To find the pressure at which the effective hole mass of ZrTiO4 (I4_1md) comes to 1.85 mₑ within 0.01 mₑ, we ran revTPSS calculations in VASP. The possible settings were 0, 3, 6, 9 and 12 GPa, and runs were restricted to these.

The search began at 0 GPa. The result was 2.06 mₑ. After the first run at the end of the range gave too high a value, the only settings left were on one side of it. We ran 6 GPa next. The result was 1.93 mₑ. From a linear estimate through the last two runs, the target lay at about 9.7 GPa. We ran the nearest available setting, 9 GPa, and got 1.89 mₑ. A straight line through the last two runs reached the target at about 12.0 GPa. The nearest available setting was 12 GPa, which gave 1.85 mₑ. This was close enough to 1.85 mₑ, which ended the search after four runs.